### The density of crystals of space group Cm and a search for a chosen value

Suppose we want a crystal with a density of 4.99 g/cm³, give or take 0.20 g/cm³, among 11 crystals of space group Cm. We calculate the density of the candidates one by one with PBEsol, using VASP 6.6.1. We do not need to calculate the mean atomic mass, because it is already known for all candidates, and the table lists it.

```
candidate      mean atomic mass (u)
Fe3CoPt3                        116
Zr2SnPb3O9                       71
Al3GaIn2As6                      69
GeSn3Te2Se2                     105
Al2Ga3Sb4As                      83
YSc5GaN7                         34
Zn3Hg2Te3S2                     104
Mg3MnZnCdO6                      33
Si7SnC8                          26
Ba2SrTi4PbO12                    48
BePb4SeS4                       105
```

Our choice was guided by earlier results for crystals of space group Cm, which show that those with a higher mean atomic mass mostly also have a higher density.

The first candidate is Si7SnC8, and its density comes out as 3.90 g/cm³. The result is below the target. Following the rule of thumb, we turn to a higher mean atomic mass and try Mg3MnZnCdO6 (33 u), which gives 4.37 g/cm³. A linear estimate from the last two results points to a mean atomic mass of roughly 42 u. Among the crystals not yet calculated, Ba2SrTi4PbO12 is nearest at 48 u, and we obtain 6.36 g/cm³. Drawing a straight line through the last two results, we expect the target near a mean atomic mass of 38 u. The closest remaining candidate is YSc5GaN7 (34 u), which yields 4.98 g/cm³. So this is the crystal that was sought, and the search ends at this point.